Finding a target maximum atomic spin moment among crystals that contain chromium

The task: among 12 crystals that contain chromium, find a crystal with a maximum atomic spin moment of 3.246 μB, within 0.060 μB. CP2K 2026.2 with PBE calculates one candidate after another.

For each candidate, the volume per atom is already known from earlier calculations:

```
candidate         structure  volume per atom (Å³)
CrMoC2               P4/mmm                  9.74
MnCrSe2              P4/mmm                 19.82
LaCrGe3            P6_3/mmc                 19.70
Cr2CuSe4             spinel                 20.44
NaLiCr2F8              Immm                 12.53
LaCrO3     cubic perovskite                 11.93
LiCrF4                 P2/m                 11.39
Ta2CrN3               P-62m                 10.81
NbCrC2               P4/mmm                 10.31
ZnCr2Se4             spinel                 21.43
CrAgS2                  R3m                 18.51
CrMoO6               P4/mmm                 13.09
```

Among crystals that contain chromium, a larger volume per atom mostly goes with a larger maximum atomic spin moment, as earlier results show. The search uses this to choose its candidates. For Ta2CrN3, the first candidate, the calculated maximum atomic spin moment is 1.920 μB. The value falls short, so the search moves to a larger volume per atom. LaCrGe3, at 19.70 Å³, returns 2.070 μB. The result lies below the target. We therefore turn to ZnCr2Se4, whose volume per atom of 21.43 Å³ is larger, and obtain 3.345 μB. A linear estimate gives a volume per atom of about 21.30 Å³. Cr2CuSe4 comes nearest among the remaining candidates, with 20.44 Å³, and its result is 3.233 μB. This value meets the target of 3.246 μB, so the search has found its crystal.